# Screening films with (001) faces for a target electron affinity

Question: which of 9 films with (001) faces has an electron affinity of 3.2 eV, within 0.1 eV? The electron affinity is calculated for one candidate at a time with PBE in the unnamed plane-wave code. Candidates and their mean nearest-neighbour distance from prior calculations:

\begin{tabular}{lrrr}
\hline
candidate & crystal structure & film & mean nearest-neighbour distance (Å) \\
\hline
SiGeO4(001) & P2\_1/c & 9.4 Å & 1.7365 \\
LiBr(001) & rock salt & 13.8 Å & 2.6802 \\
CdAs(001) & Pbca & 12.3 Å & 2.5668 \\
In2MoO6(001) & P4\_2/mnm & 19.3 Å & 1.9777 \\
ScAlN2(001) & – & 9 Å, Al at the surface & 2.0667 \\
GeO2(001) & rutile & 5.8 Å & 1.8193 \\
HfO2(001) & P2\_1/c & 10.6 Å & 2.0049 \\
In2WO6(001) & P4\_2/mnm & 9.6 Å & 1.9736 \\
RbF(001) & rock salt & 23.0 Å & 2.8465 \\
\hline
\end{tabular}

For films with (001) faces, mean nearest-neighbour distance and electron affinity have mostly moved in opposite directions in earlier results: a larger mean nearest-neighbour distance, a smaller electron affinity. Candidates are picked accordingly.

1. For GeO2(001), calculated first, the result is 5.8 eV.
2. The result is too high. The next candidate is CdAs(001), with a larger mean nearest-neighbour distance of 2.5668 Å. It gives 4.1 eV.
3. A larger mean nearest-neighbour distance should lower the result. Candidate RbF(001) (2.8465 Å) gives 0.8 eV.
4. The last two results, joined by a straight line, place the target near a mean nearest-neighbour distance of 2.6431 Å. Of the remaining candidates, LiBr(001) (2.6802 Å) is closest. Result 1.8 eV.

Search ended without a match after four runs. From the results so far and the search rule, the wanted crystal should have a mean nearest-neighbour distance between 2.5668 Å and 2.6802 Å, but no untried candidate falls in that range. Closest result: CdAs(001), at 4.1 eV.